The biaxial strain in the (11-20) plane is varied until the minimum direct gap of Ti3GeO8 (P3m1) comes to 3.479 eV, within 0.010 eV. The runs use PBEsol in VASP 6.6.1. A run can be set up at -1, 0, +1 and +2 %, but not at any other setting.

A first run at -1 % gives 3.548 eV. The first run used a setting at one end of the range, and its result was too high. Only settings on one side of it remain. The next run uses +1 % and gives 3.450 eV.

A straight line through the last two points crosses the target at about +0.4 %. Of the available settings, 0 % is nearest. It gives 3.512 eV. Among the available settings, none hits the target. The results for 0 % and +1 % bracket 3.479 eV, and these two settings are neighbours. The better of them is +1 %, with 3.450 eV. By linear interpolation, the target would be reached at roughly +0.5 %.